Among 12 crystals that contain scandium, we seek a band gap of 1.379 eV, allowing a deviation of 0.070 eV. Calculations with r2SCAN in the unnamed code proceed one candidate at a time.

The following table gives, for every candidate, the mean nearest-neighbour distance known from earlier calculations.

```
candidate     structure  mean nearest-neighbour distance (Å)
NaSc2AgTeSe3       Pmmm                                2.809
Sc2GaAg          P4/mmm                                2.933
Sc4Ga3InN8         P2/m                                2.118
Sc3AlN4              Pm                                2.031
Sc4Ga3N7           C2/m                                2.099
Sc2Sb            P4/nmm                                2.953
ScZrAg6           P-6m2                                2.933
Sc5Ga3O12            R3                                1.982
ScHfN2           P4/mmm                                2.249
Sc3AlN4          I4/mmm                                2.149
Sc2InN3            C2/c                                2.235
LaSc3InN5          Imm2                                2.237
```

The choice of the next candidate follows a trend seen in earlier results for crystals that contain scandium: a larger mean nearest-neighbour distance mostly comes with a smaller band gap.

1. For Sc4Ga3InN8, our first candidate, the calculation yields 1.215 eV.
2. This result is too low, so we turn to a crystal with a smaller mean nearest-neighbour distance: Sc4Ga3N7, whose mean nearest-neighbour distance is 2.099 Å. It gives 1.044 eV.
3. The rule of thumb fails for Sc4Ga3N7, whose result lies further from the target. The mean nearest-neighbour distance therefore does not determine everything, and we carry on. Since the result falls short of the target, the next candidate has a smaller mean nearest-neighbour distance. We take Sc5Ga3O12 (1.982 Å) and find 4.955 eV.
4. The last two results, joined by a straight line, point to a mean nearest-neighbour distance of about 2.089 Å. Of the candidates left, Sc3AlN4 (Pm) (2.031 Å) comes closest, and its calculation returns 1.371 eV.

The result meets the target of 1.379 eV, so this crystal is the one sought.